We search among 11 crystals of two elements for one with a density of 7.6 g/cm³ within 0.6 g/cm³, computing one candidate after the other with PBEsol in the unnamed plane-wave code. Each candidate comes with a known mean atomic mass, listed below.

```
candidate    structure  mean atomic mass (u)
HgSe            I4/mmm                139.78
Si7Ge               R3                 33.65
MgO2              Pa-3                 18.77
ZrTe           WC type                109.41
TeO3              R-3c                 43.90
W3Mo2             R-3m                148.68
HgSe       zinc blende                139.78
Pt3Rh             Cmmm                172.04
AgAu3             Cmmm                174.69
LiAu5            F-43m                165.30
WC                P3m1                 97.93
```

Earlier results on crystals of two elements guide the search. In that group, crystals whose mean atomic mass is higher mostly have a higher density.

1. We start with Si7Ge, which gives 3.1 g/cm³.
2. The result falls short of the target. Next comes ZrTe, whose mean atomic mass is higher at 109.41 u, and it yields 7.8 g/cm³.

The result satisfies the target 7.6 g/cm³, so the search ends here. It takes two runs.